Among 12 crystals of four elements, we search for one whose effective electron mass is 0.611 mₑ within 0.020 mₑ. The candidates are calculated one by one with PBE, using Quantum ESPRESSO.

The table below gives the band gap for each candidate, taken from earlier calculations.

| candidate | band gap (eV) |
|---|---|
| MgAl2SiO6 (P-6m2) | 1.4 |
| Be3CdSe3S (R3m) | 2.6 |
| BaSrZr2O6 (Cmcm) | 3.4 |
| AlInCu2O4 (Pnnm) | 1.0 |
| Mg2ZnCdSe4 (Pm) | 1.5 |
| Sc2BeP2S (P-6m2) | 0.4 |
| AlGa2InS6 (R3) | 0.8 |
| Ba2Hf3PbO9 (P4/mmm) | 3.4 |
| Sc2InBN4 (P2/m) | 0.4 |
| BaBPF10 (P-62m) | 7.2 |
| CaLi2Si2O6 (R-3) | 3.2 |
| Ba2CaZr3O9 (Amm2) | 3.3 |

For crystals of four elements, earlier calculations show that the effective electron mass is mostly larger where the band gap is larger. We made use of this trend when choosing candidates.

We start with CaLi2Si2O6, which gives 0.516 mₑ.

The last result falls short, so we go to BaSrZr2O6, where the band gap is larger (3.4 eV). The calculation gives 0.603 mₑ.

This is the crystal we were looking for, so the search ends here.